**Choosing the biaxial strain in the (100) plane for a target density in AlGa5As3P3 (Pm)**

We want to know at what biaxial strain in the (100) plane the density of AlGa5As3P3 (Pm) comes to 4.377 g/cm³, give or take 0.008 g/cm³. To find out, we run PBE in VASP. The available settings are -2.25, -1.5, -0.75 and 0 %. Nothing in between can be computed.

We start at 0 % and get 4.317 g/cm³. We know that stretching a crystal usually lowers its density. With the current value too low, that points towards -1.5 %, and the run there gives 4.394 g/cm³. Since the target falls between the runs at -1.5 % and 0 %, the next run is at -0.75 %, between the two. The result is 4.355 g/cm³. Here the search runs out of settings. 4.377 g/cm³ lies between what -1.5 % and -0.75 % give, but both results are outside the tolerance. The nearer one comes from -1.5 %, with 4.394 g/cm³. A straight line between the two results suggests about -1.17 % as the setting that would reach the target.